Which of 15 films with (11-20) faces has an ionisation energy of 6.938 eV, within 0.100 eV? Candidates are calculated one at a time with PBE0@PBE in GPAW. Before these calculations, each structure was relaxed with r2SCAN.

The following band gaps come from earlier calculations on the candidates.

```
candidate        crystal structure    film  band gap (eV)
MgCdSeS(11-20)                P3m1  10.4 Å           3.54
GaInP2(11-20)                  R3m   8.0 Å           2.69
InAlSb2(11-20)                P3m1   6.7 Å           1.71
CaCd2P2(11-20)               P-3m1   4.3 Å           2.43
MgBeSe2(11-20)                P3m1   5.8 Å           4.48
CaCN2(11-20)                  R-3m   7.4 Å           4.72
NaNbO3(11-20)                  R3c   8.2 Å           5.49
KNO3(11-20)                    R3m   8.3 Å           6.07
NaSnP(11-20)                P6_3mc   3.9 Å           2.07
Al2InP3(11-20)                P3m1   6.0 Å           2.01
Al2InBP4(11-20)               P3m1   7.5 Å           2.72
GaAs(11-20)               wurtzite   8.1 Å           2.75
Al2GaAs3(11-20)               P3m1  10.1 Å           2.10
CaGaGeH(11-20)                P3m1  10.4 Å           1.53
Al2SbP(11-20)                  R3m   8.3 Å           2.20
```

Among films with (11-20) faces, earlier results show that a larger band gap mostly goes with a higher ionisation energy. This guides the choice of candidates. CaGaGeH(11-20) comes first and gives 4.599 eV. Too low. A candidate with a larger band gap is next, MgBeSe2(11-20) (4.48 eV), which gives 6.873 eV. This crystal is the one sought, and the search ends.